Which of 10 films with (100) faces has an ionisation energy of 6.95 eV, within 0.10 eV? The ionisation energy is calculated for one candidate at a time with PBE in GPAW 26.7.0. The table lists the mean nearest-neighbour distance of every candidate, taken from earlier calculations.

<table>
<tr><th>candidate</th><th>crystal structure</th><th>film</th><th>mean nearest-neighbour distance (Å)</th></tr>
<tr><td>SnPbSe2(100)</td><td>P4/nmm</td><td>8.7 Å</td><td>2.836</td></tr>
<tr><td>Al2O3(100)</td><td>C2/m</td><td>17.4 Å</td><td>1.808</td></tr>
<tr><td>SiO2(100)</td><td>P2_1</td><td>4.4 Å</td><td>1.648</td></tr>
<tr><td>AlIn2Sb3(100)</td><td>I-4m2</td><td>6.9 Å</td><td>2.782</td></tr>
<tr><td>ZrO2(100)</td><td>P4_2/nmc</td><td>9.1 Å</td><td>2.059</td></tr>
<tr><td>Al2B3As5(100)</td><td>C2</td><td>12.4 Å</td><td>2.184</td></tr>
<tr><td>TiO2(100)</td><td>C2/m</td><td>17.6 Å</td><td>1.857</td></tr>
<tr><td>GeSe2(100)</td><td>Fdd2</td><td>6.9 Å</td><td>2.353</td></tr>
<tr><td>YTaO4(100)</td><td>I-4m2</td><td>4.0 Å</td><td>1.968</td></tr>
<tr><td>ZrHfO4(100)</td><td>I-4m2</td><td>8.0 Å</td><td>2.004</td></tr>
</table>

Previous work on films with (100) faces shows that their mean nearest-neighbour distances and ionisation energies mostly move in opposite directions, which guides the selection.

We begin with Al2B3As5(100). Its ionisation energy comes out as 4.61 eV. This is too low, so a crystal with a smaller mean nearest-neighbour distance is next: SiO2(100), with 1.648 Å. It gives 8.33 eV. Based on a straight line through the last two values, the target lies at a mean nearest-neighbour distance of approximately 1.847 Å. The closest candidate not yet calculated is TiO2(100), at 1.857 Å, and its result is 7.45 eV. The last two results, joined by a straight line, reach the target at a mean nearest-neighbour distance of about 1.976 Å. Next comes YTaO4(100), the closest left at 1.968 Å, which gives 7.00 eV. This crystal is therefore the one sought, and the search ends after four runs.